For Mg6ZnO7 (R-3m) we search for the biaxial strain in the (11-20) plane that gives a density of 4.21 g/cm³ within 0.01 g/cm³. Each run is a PET-OMAD-S+D3(BJ) calculation in UPET. The setup allows runs at -0.5, 0, +0.5 and +1 % and at nothing in between.

The first run, at 0 %, gives 4.17 g/cm³.

The current result is too low. It helps to recall that stretching a crystal usually lowers its density. Following that, we moved to -0.5 %, with a result of 4.20 g/cm³. This is within the tolerance, and the search is complete after two runs.